### How the thickness of a hydrogen-capped film with (11-20) faces sets the minimum direct gap of Si (P6_3/mmc)

The aim here is to find the thickness of a hydrogen-capped film with (11-20) faces at which Si (P6_3/mmc) has a minimum direct gap of 2.033 eV, to within 0.100 eV, using PBE in GPAW. All calculations start from structures that had already been relaxed with PBEsol. Runs can be carried out at 3.8, 7.7, 11.5 and 15.3 Å but not in between or beyond these settings.

The search begins at 15.3 Å, with a result of 1.182 eV.

With the first run already at an end of the range and its value too low, there was just one direction left to go. Moving that way to 7.7 Å gave 1.987 eV.

Since this lies within the tolerance, no further runs are needed.